Using Quantum ESPRESSO 7.5 with PBEsol, runs at several values of the thickness of a film with (110) faces are made until the minimum direct gap of CdSe (zinc blende) is within 0.1 eV of 1.8 eV. Runs are available only at the following settings: 4.3, 6.5, 8.6 and 10.8 Å.

At 6.5 Å, the starting point, the result is 1.4 eV.

That is too low. One run does not show which way to go, so a second run follows at 4.3 Å. It gives 1.9 eV. This result is close enough to the target of 1.8 eV, and the search stops after two runs.